## Target Young's modulus within a set of crystals of three elements

Goal: find which of 13 crystals of three elements has a Young's modulus of 68.07 GPa, within 6.00 GPa. Candidates are calculated one at a time with PET-OMat-S in UPET. Earlier calculations give the following mean nearest-neighbour distance for the candidates:

<table>
<tr><th>candidate</th><th>mean nearest-neighbour distance (Å)</th></tr>
<tr><td>Cr2Cu2C (P4/mmm)</td><td>2.101</td></tr>
<tr><td>ZrTa3C4 (Pmm2)</td><td>2.269</td></tr>
<tr><td>ScZr2V (Pmm2)</td><td>3.012</td></tr>
<tr><td>TiCrN (Cmmm)</td><td>1.978</td></tr>
<tr><td>PdIrSi (P-62m)</td><td>2.429</td></tr>
<tr><td>AlCoCu2 (P4mm)</td><td>2.454</td></tr>
<tr><td>GaAlSb2 (Pmn2_1)</td><td>2.691</td></tr>
<tr><td>Al4Ni3Rh (P4/mmm)</td><td>2.509</td></tr>
<tr><td>Fe3CoPt4 (C2/m)</td><td>2.676</td></tr>
<tr><td>Hf6Sn2B (P-62m)</td><td>2.759</td></tr>
<tr><td>Zn2SeS (Cm)</td><td>2.396</td></tr>
<tr><td>Li2AlPt (F-43m)</td><td>2.617</td></tr>
<tr><td>KAsS2 (R-3m)</td><td>2.766</td></tr>
</table>

For crystals of three elements, earlier results link a larger mean nearest-neighbour distance mostly to a lower Young's modulus. The next candidate is chosen accordingly.

Starting with TiCrN, we obtain a Young's modulus of 236.88 GPa. The result is above the target, so the next candidate has a larger mean nearest-neighbour distance. GaAlSb2, at 2.691 Å, gives 69.68 GPa. This crystal is therefore the one looked for. Search complete after two runs.